**Selecting from crystals that contain silicon by band gap**

Among 14 crystals that contain silicon, we look for one with a band gap of 1.1 eV within 0.1 eV. B3LYP calculations in PySCF handle one candidate after the other. A prior relaxation with r2SCAN provides the crystal structures for these calculations. The following table gives the known mean atomic mass for all candidates.

```
candidate	mean atomic mass (u)
Cd2SiGeAs4 (I-4)	78
Si3Ge2Sn (P3m1)	58
Si5Sn3 (Pm)	62
Si4Ge3Sn (Pmm2)	56
Si5Sn (I-4m2)	43
BaSiF6 (R-3m)	35
LiAlSi (half-Heusler)	21
Si3Sn (P3m1)	51
SiGeSn2 (P-4m2)	85
CdSiAs2 (I-42d)	73
SiGe (zinc blende)	50
Si5Ge3 (Pm)	45
Si3Ge (P3m1)	39
SiSn (wurtzite)	73
```

The search draws on a trend from earlier results: crystals that contain silicon with a higher mean atomic mass mostly have a smaller band gap.

For Si3Ge2Sn, the first candidate, the calculation yields 1.4 eV. To bring the value down, the next candidate is Si5Sn3, with a higher mean atomic mass of 62 u. It gives 1.4 eV. Since the value is too high, we move to a higher mean atomic mass and calculate SiSn (73 u), which yields 1.3 eV. The result exceeds the target. We pick Cd2SiGeAs4, with a higher mean atomic mass of 78 u, and obtain 1.1 eV. The result falls within the tolerance of the target, so this crystal is the one sought, found after four runs.